Which of 10 crystals with the rock-salt structure has a band gap of 7.02 eV, within 0.20 eV? This was determined by calculating the band gap of one candidate at a time in VASP with r2SCAN+D4.

For each candidate, the mean atomic mass is already available:

| candidate | mean atomic mass (u) |
|---|---|
| SnSe | 98.8 |
| CaO | 28.0 |
| GdN | 85.6 |
| KCl | 37.3 |
| KBr | 59.5 |
| PbS | 119.6 |
| CdTe | 120.0 |
| KF | 29.0 |
| ZrC | 51.6 |
| PbSe | 143.1 |

Among crystals with the rock-salt structure, band gap mostly falls as mean atomic mass rises according to earlier results. This trend was used to pick the next candidate.

1. The first candidate is KBr, for which a band gap of 5.11 eV is obtained.
2. This is too low, so a crystal with a lower mean atomic mass is taken next: KF, with a mean atomic mass of 29.0 u. It gives 6.95 eV.

This is therefore the crystal that was being looked for, with the target of 7.02 eV met within tolerance.